### Which of the crystals that contain nitrogen has the wanted band gap

Here, 16 crystals that contain nitrogen are candidates, and the task is to find one whose band gap is 2.309 eV, within 0.100 eV. Band gap is calculated for each in turn with PBE+D3 in GPAW. Relaxation of the structures had been done with PBE+D3(BJ) in advance. Below, the known mean atomic mass is given for each candidate.

```
candidate         mean atomic mass (u)
B5Sb3N8 (P3m1)                   33.21
AlB2N3 (Amm2)                    15.10
InBPN (P3m1)                     42.65
GaBPN (P-6m2)                    31.38
ZnGeN2 (P-6m2)                   41.51
Mg2ZnSi3N6 (Cm)                  23.52
ZnSiN2 (R3m)                     30.37
AlB3N4 (P-6m2)                   14.43
MgZn2Si3N6 (Cm)                  26.95
AlB3N4 (Imm2)                    14.43
AlB3N4 (Pmm2)                    14.43
SiPbN2 (P3m1)                    65.82
B2PN (P3m1)                      16.65
AlP3N4 (P-6m2)                   21.99
InB3N4 (Pmm2)                    25.41
Al2B4AsN5 (P3m1)                 20.18
```

For crystals that contain nitrogen, earlier results indicate that the band gap is mostly smaller where the mean atomic mass is higher, which informs the choice of candidate. The first candidate is ZnGeN2, with a band gap of 0.000 eV. Since the result is too low, AlB3N4 (P-6m2) is chosen for its lower mean atomic mass (14.43 u). It gives 2.431 eV. The last two results, joined by a straight line, suggest a mean atomic mass near 15.79 u. Next is AlB2N3 (15.10 u), the closest remaining, with 2.269 eV. This matches the target of 2.309 eV within the tolerance, and after three runs the crystal sought has been found.